Biaxial strain in the (001) plane needed to reach a target density for ZnS (rock salt)

For ZnS (rock salt), runs with PET-OMat-S in UPET search for the biaxial strain in the (001) plane that brings the density to 4.905 g/cm³, within 0.008 g/cm³. Sampling is restricted to -2.4, -1.6, -0.8 and 0 %, with nothing in between.

A first calculation at 0 % returns 4.853 g/cm³. It is known that stretching a crystal usually lowers its density. With the current value too low, that points to −1.6 %, and the run there gives 4.953 g/cm³. Following a straight line through the last two runs leads to about −0.83 %. At −0.8 %, nearest to that, the result is 4.903 g/cm³. This falls within the tolerance, so the search for 4.905 g/cm³ ends with three runs.